Finding a suitable ionisation energy among films that contain tin

Which of 10 films that contain tin has an ionisation energy of 3.94 eV, within 0.09 eV? The ionisation energy was calculated for one candidate at a time with LDA in CP2K. All calculations start from structures relaxed with r2SCAN. The table below gives, for each candidate, the band gap obtained in earlier calculations.

| candidate | crystal structure | film | band gap (eV) |
|---|---|---|---|
| Cs2SnCl6(111) | Fm-3m | 17.9 Å | 2.557 |
| Si3Sn(100) | P2/m | 11.4 Å, H-capped | 0.562 |
| SnSeS(110) | Imma | 10.6 Å | 0.477 |
| Si3GeSn2(100) | Imm2 | 8.2 Å, H-capped | 0.677 |
| MgSnAs2(110) | I-42d | 10.8 Å | 0.824 |
| Cs2SnBr6(111) | Fm-3m | 6.2 Å | 1.689 |
| SiSn(11-20) | wurtzite | 4.2 Å, H-capped | 2.725 |
| Ge3Sn(10-10) | P-3m1 | 14.4 Å, H-capped | 0.161 |
| Cu2SnTe3(100) | Imm2 | 4.3 Å | 0.320 |
| GeSn5C4(11-20) | R3m | 7.5 Å | 0.439 |

For films that contain tin, earlier results indicate that the ionisation energy is mostly higher where the band gap is larger. The choice of candidates follows this tendency.

The first candidate is Si3Sn(100), whose ionisation energy comes out as 4.53 eV.

The value lies above the target. Ge3Sn(10-10), whose band gap is smaller at 0.161 eV, is therefore calculated next and gives 3.95 eV.

This crystal meets the target within the tolerance and is the one sought.